The aim is to find the biaxial strain in the (001) plane that brings the density of TiNbMoN3 (Amm2) to 7.740 g/cm³, within 0.020 g/cm³. Each run is an r2SCAN calculation in VASP 6.6.1. For reference, the available settings are -1.6, -0.8, 0, +0.8 and +1.6 %, and no others.

The first run, at 0 %, gives 7.568 g/cm³. A value that is too low calls for a change of setting, and stretching a crystal usually lowers its density. The next choice is -1.6 %, with a result of 7.751 g/cm³.

The value is now close enough to 7.740 g/cm³, and the search ends after two runs. For reference, interpolating the results gives about -1.504 % as the setting for exactly 7.740 g/cm³.